## Finding a target band gap among crystals of three elements

Among 14 crystals of three elements, one is sought whose band gap lies within 0.10 eV of 1.66 eV. Candidates are calculated one after the other, using PBE in GPAW. The crystal structures had been relaxed with PBEsol before these calculations.

The mean atomic mass is available for all candidates before the search. The list follows.

<table>
<tr><th>candidate</th><th>mean atomic mass (u)</th></tr>
<tr><td>Hf3Si3N8 (C2)</td><td>52</td></tr>
<tr><td>TlCu2Se2 (I4/mmm)</td><td>98</td></tr>
<tr><td>LiTaO3 (R-3)</td><td>47</td></tr>
<tr><td>MgCdO2 (P-4m2)</td><td>42</td></tr>
<tr><td>SrTiO3 (P4/mbm)</td><td>37</td></tr>
<tr><td>Sn2Se3S (C2)</td><td>84</td></tr>
<tr><td>TiSe2O6 (P2_1/c)</td><td>34</td></tr>
<tr><td>Ti2GeO3 (P-6m2)</td><td>36</td></tr>
<tr><td>TaBiSe4 (Cmmm)</td><td>118</td></tr>
<tr><td>Al3GaP4 (P-43m)</td><td>34</td></tr>
<tr><td>K2TaCl6 (Fm-3m)</td><td>52</td></tr>
<tr><td>CoNiB (Fmmm)</td><td>43</td></tr>
<tr><td>Ta3CN2 (Amm2)</td><td>97</td></tr>
<tr><td>SnSiO4 (I4_1md)</td><td>35</td></tr>
</table>

Among crystals of three elements, those with a higher mean atomic mass mostly have a smaller band gap. The search uses this as a guide.

Starting with Ta3CN2 gives 0.00 eV. Too low. Hf3Si3N8 is chosen next for its lower mean atomic mass of 52 u. The result is 1.70 eV. This crystal is the one sought. The search ends.